**Finding the right biaxial strain in the (010) plane for a chosen in-plane stress in ZrTiN2 (Cmmm)**

At which biaxial strain in the (010) plane does the in-plane stress of ZrTiN2 (Cmmm) reach 4.48 GPa, give or take 0.50 GPa? Calculations with PET-MAD-S 1.6 in UPET 0.3.1 can answer that. Results can be obtained for -1, -0.5, +0.5 and +1 % and nothing in between.

To begin with, a run at -0.5 % gives -2.16 GPa.

Physics gives a clear hint here, since more stretching needs more tensile stress. As the value so far is too low, the next step is +0.5 %, which yields 2.38 GPa.

The linear estimate from the last two runs is about +0.96 %. The nearest setting to that is +1 %, and the run there gives 4.53 GPa.

This meets the target of 4.48 GPa within the tolerance, so no further runs are needed. In all, the search took three runs.